Target: a density of states near the Fermi level of 0.39 states/eV per atom, within 0.02 states/eV per atom. Candidates: 12 films that contain strontium. Method: PBE in the unnamed plane-wave code, one candidate per run. Values of mean nearest-neighbour distance for each candidate, from earlier calculations, are listed below.

```json
[
  {"candidate": "Sr2La3C10(110)", "crystal structure": "–", "film": "14 Å, Sr at the surface", "mean nearest-neighbour distance (Å)": 1.736},
  {"candidate": "Ba6Sr4Pd5O15(100)", "crystal structure": "–", "film": "10 Å, Sr at the surface", "mean nearest-neighbour distance (Å)": 2.202},
  {"candidate": "Ba5SrAl4Si4(010)", "crystal structure": "–", "film": "10 Å, Sr at the surface", "mean nearest-neighbour distance (Å)": 2.879},
  {"candidate": "SrNb2PbO6(100)", "crystal structure": "I-42m", "film": "11.5 Å", "mean nearest-neighbour distance (Å)": 2.087},
  {"candidate": "Sr2Cu6P5(101)", "crystal structure": "I4/mmm", "film": "4.1 Å", "mean nearest-neighbour distance (Å)": 2.386},
  {"candidate": "Sr4PdPb(100)", "crystal structure": "Pmn2_1", "film": "5.3 Å", "mean nearest-neighbour distance (Å)": 3.081},
  {"candidate": "SrEuO2(110)", "crystal structure": "P4/mmm", "film": "7.7 Å", "mean nearest-neighbour distance (Å)": 2.501},
  {"candidate": "BaSrCuO3(100)", "crystal structure": "Pmmn", "film": "3.7 Å", "mean nearest-neighbour distance (Å)": 2.119},
  {"candidate": "SrRuO3(001)", "crystal structure": "Pnma", "film": "8.4 Å", "mean nearest-neighbour distance (Å)": 2.060},
  {"candidate": "Sr4In2PN(010)", "crystal structure": "Amm2", "film": "5.9 Å", "mean nearest-neighbour distance (Å)": 2.769},
  {"candidate": "SrCu2O3(100)", "crystal structure": "Pmmn", "film": "9.9 Å", "mean nearest-neighbour distance (Å)": 2.007},
  {"candidate": "SrAl2GaSi(11-20)", "crystal structure": "P-3m1", "film": "8.4 Å", "mean nearest-neighbour distance (Å)": 2.664}
]
```

Among films that contain strontium, a larger mean nearest-neighbour distance has mostly been found together with a higher density of states near the Fermi level in earlier results. This trend is used to select candidates.

Starting with Ba6Sr4Pd5O15(100), the result is 0.35 states/eV per atom. The result falls short of the target. The next candidate has a larger mean nearest-neighbour distance: Sr2Cu6P5(101) (2.386 Å), which gives 0.27 states/eV per atom. With Sr2Cu6P5(101) the deviation increased, against the expected trend. The mean nearest-neighbour distance alone does not account for the result, so further runs follow. Since the value is below the target, SrAl2GaSi(11-20) is chosen next for its larger mean nearest-neighbour distance of 2.664 Å. It yields 0.39 states/eV per atom. This is the required crystal. The search is complete after three runs.